Calculations with LAK in VASP were run one candidate at a time to find which of 9 crystals that contain scandium had an effective hole mass of 1.9 mₑ, within 0.1 mₑ. The crystal structures had been relaxed beforehand with PBE. For each candidate, the minimum direct gap was available from previous calculations. These values are listed here.

| candidate | structure | minimum direct gap (eV) |
|---|---|---|
| Sc3InO6 | Cm | 4.38 |
| ScBBi2O6 | R3 | 4.04 |
| YScAl2N4 | Pmm2 | 1.61 |
| YSc2Al3N6 | C2/m | 1.54 |
| ScNbO4 | Cmmm | 2.70 |
| Sc4Al2GaN7 | I4mm | 0.95 |
| Sr2ScTaO6 | Pmm2 | 2.26 |
| YScN2 | I4_1/amd | 0.68 |
| YScInN3 | P-3m1 | 1.57 |

Among crystals that contain scandium, earlier results indicated that the effective hole mass was mostly larger where the minimum direct gap was larger. The search was guided by this.

First, YScN2 was calculated, giving an effective hole mass of 0.4 mₑ. That was too low, so a crystal with a larger minimum direct gap came next: ScNbO4, whose minimum direct gap was 2.70 eV. It gave 2.2 mₑ. A linear estimate from the last two results placed the target near a minimum direct gap of 2.36 eV. The closest remaining candidate was Sr2ScTaO6 (2.26 eV), which gave 1.5 mₑ. At this point the search was ended. The results gathered over three runs and the rule behind the search indicated a minimum direct gap between 2.26 eV and 2.70 eV for the wanted crystal, but no candidate that had not yet been tried lay there. The closest value recorded was 2.2 mₑ, found for ScNbO4.